For NbN (WC type), which thickness of a film with (11-20) faces gives a mean nearest-neighbour distance of 2.1051 Å, to within 0.0020 Å? Calculations with MACE-MPA-0, run in MACE, will tell us. Calculations can only be run at the following settings: 4.4, 5.9, 7.3 and 8.8 Å.

We start at 5.9 Å, which gives 2.1188 Å. Since the value is too high and one run cannot indicate the direction, we try 7.3 Å next. This gives 2.1461 Å.

That moved the value away from the target. We therefore try the other side, at 4.4 Å, and obtain 2.1061 Å. As this falls within the tolerance, we stop the search, having made three runs in total.